## Finding the strain along [100] under uniaxial stress that gives Al2In2Sb2AsP (Pmm2) a chosen volume per atom

Suppose we need the volume per atom of Al2In2Sb2AsP (Pmm2) to be 28.594 Å³, within 0.030 Å³. We find the strain along [100] under uniaxial stress that achieves this by calculating with PBE in VASP at one setting after another. The available settings are -4.5, -3, -1.5 and 0 %. Any answer therefore has to be one of these values.

The first run, at 0 %, gives 28.789 Å³.

The result so far is too high. Since stretching a crystal usually gives it more volume, the next setting should lie on the side that corrects this, so we ran -1.5 %, which gave 28.593 Å³.

The value is within the tolerance, which completes the search after two runs.